**Control of band gap in Sn (diamond) by thickness of a hydrogen-capped film with (110) faces**

The task is to find the thickness of a hydrogen-capped film with (110) faces at which Sn (diamond) has a band gap of 0.825 eV, to within 0.050 eV. Calculations with PBEsol, run in GPAW, are used for this. Runs can be carried out at 4.6, 6.9, 9.2 and 11.5 Å, and at no other setting.

We begin at 9.2 Å, which yields 0.579 eV.

The value is too low. To learn which way it moves, a second run is made at 4.6 Å, and the result is 1.353 eV.

The target is bracketed by the runs at 4.6 Å and 9.2 Å. At 6.9 Å, in between, the result is 0.812 eV.

This meets the target of 0.825 eV within the tolerance. The search is complete.

The table below lists all runs described above, in the order in which they were made.

| thickness (Å) | band gap (eV) |
|---|---|
| 9.2 | 0.579 |
| 4.6 | 1.353 |
| 6.9 | 0.812 |